The question is which of 9 films that contain barium has a work function of 3.08 eV, within 0.10 eV. We calculate the work function for one candidate at a time, with r2SCAN in the unnamed plane-wave code. The following table gives, for each candidate, the mean nearest-neighbour distance as found in earlier calculations.

```json
[
  {"candidate": "Ba3Al2Si2(010)", "crystal structure": "–", "film": "10 Å, Ba at the surface", "mean nearest-neighbour distance (Å)": 2.88},
  {"candidate": "Ba2FeBiO6(110)", "crystal structure": "Fm-3m", "film": "11.7 Å", "mean nearest-neighbour distance (Å)": 2.06},
  {"candidate": "BaPdAs(11-20)", "crystal structure": "P-6m2", "film": "4.3 Å", "mean nearest-neighbour distance (Å)": 2.64},
  {"candidate": "Ba2CuO3(100)", "crystal structure": "Immm", "film": "5.6 Å", "mean nearest-neighbour distance (Å)": 2.12},
  {"candidate": "BaAlGeF(101)", "crystal structure": "P4/nmm", "film": "15.5 Å", "mean nearest-neighbour distance (Å)": 2.56},
  {"candidate": "Ba2IrO4(001)", "crystal structure": "I4/mmm", "film": "13.1 Å", "mean nearest-neighbour distance (Å)": 2.22},
  {"candidate": "Ba2LuCu3O6(101)", "crystal structure": "P4/mmm", "film": "3.6 Å", "mean nearest-neighbour distance (Å)": 1.99},
  {"candidate": "Ba2CoAg2Se2O2(100)", "crystal structure": "I4/mmm", "film": "6.0 Å", "mean nearest-neighbour distance (Å)": 2.41},
  {"candidate": "BaRu2O6(11-20)", "crystal structure": "P-31m", "film": "10.6 Å", "mean nearest-neighbour distance (Å)": 1.95}
]
```

Earlier results for films that contain barium show that those with a larger mean nearest-neighbour distance mostly have a smaller work function. This guides the choice of the next candidate.

For BaRu2O6(11-20), the first candidate, the work function is 5.01 eV. The value exceeds the target. A candidate with a larger mean nearest-neighbour distance is BaPdAs(11-20) (2.64 Å), and its result is 3.47 eV. Linear estimate from the last two points: a mean nearest-neighbour distance of about 2.81 Å. The closest remaining candidate is Ba3Al2Si2(010), at 2.88 Å, and it yields 2.78 eV. At this point the protocol stops. The rule we followed, together with the results collected so far, places the mean nearest-neighbour distance of the wanted crystal between 2.64 Å and 2.88 Å. No candidate that remains untried has a mean nearest-neighbour distance in that interval. The nearest value we obtained was 2.78 eV, for Ba3Al2Si2(010).